Finding the biaxial strain in the (100) plane that gives a target minimum direct gap for Na3AsS4 (P-42_1c)

Target: minimum direct gap of Na3AsS4 (P-42_1c) equal to 2.54 eV within 0.01 eV, varying biaxial strain in the (100) plane. Method HSE06@PBE, code GPAW. All calculations use structures relaxed previously with PBE. There are no runs outside -2.4, -1.2, 0, +1.2 and +2.4 %, so intermediate settings cannot be checked.

A first run at +2.4 % yields 2.58 eV. Too high at the extreme setting means the remaining settings are all on one side. The next run uses +1.2 % and returns 2.56 eV. Fitting a line through the last two results puts the target near 0.0 %. I ran the nearest setting, 0 %: 2.54 eV. That is within the tolerance of the target, so the search stops here after three runs.